Using PBEsol in VASP, we searched for the strain along [100] under uniaxial stress at which the mean nearest-neighbour distance of Ba2Fe4P3Br3 (Amm2) came to 2.4515 Å, within 0.0010 Å. Calculations could be done only for the settings -3, -1.5, 0, +1.5 and +3 %, and no values between or beyond these were available.

The first run, at 0 %, gave 2.4631 Å.
At this point the value was too high. From physics, stretching a crystal usually moves its atoms apart. Following this, -3 % was run next and gave 2.4518 Å.
This met the target of 2.4515 Å within the tolerance, so the search was complete.